The exercise asked at which biaxial strain in the (001) plane the volume per atom of FeNi2Pt (Pmmm) reached 12.12 Å³, within 0.01 Å³. Calculations with PBEsol in SIESTA were used to answer it. Runs could be carried out only at -0.8, 0, +0.8 and +1.6 %, so the search was restricted to these settings.

The first run, at 0 %, gave 11.95 Å³. At this stage the value was too low. It is known that stretching a crystal usually gives it more volume. The search therefore continued with +0.8 %, and the result was 12.02 Å³. Treating the last two results as lying on a straight line gave an estimate of about +1.94 %, so the next run was made at +1.6 %, yielding 12.13 Å³. The result was close enough to 12.12 Å³, within the tolerance, and the search stopped here.